## Density of GeBiSbTe4 (Cm) as a function of biaxial strain in the (100) plane

The aim is to find the biaxial strain in the (100) plane at which GeBiSbTe4 (Cm) has a density of 6.856 g/cm³ to within 0.020 g/cm³. Each run is a rev-vdW-DF2 calculation in VASP 6.6.1. Runs are restricted to -3.6, -2.4, -1.2 and 0 %, with no intermediate settings possible.

At 0 %, the first calculation yields 6.673 g/cm³. Because stretching a crystal usually lowers its density, a value that is too low points to -2.4 % as the next setting. That run gives 6.862 g/cm³. The tolerance is met, and the search concludes.